The question addressed here is at which pressure the mean nearest-neighbour distance of ZnS (P6_3mc) comes to 2.2909 Å within 0.0020 Å. Calculations with PBEsol in the unnamed code provide the answer. Calculations are available only at the settings 0, 1.5, 3 and 4.5 GPa.

The first run, at 1.5 GPa, gives 2.3049 Å.
Physical reasoning fixes the next step. The present value is too high, and pressure usually brings the atoms closer together, so the search continues with 4.5 GPa, giving 2.2797 Å.
By a linear estimate through the last two points, the target lies at about 3.2 GPa. The next run therefore uses 3 GPa and gives 2.2919 Å.
With the result inside the tolerance, the search is complete after three runs.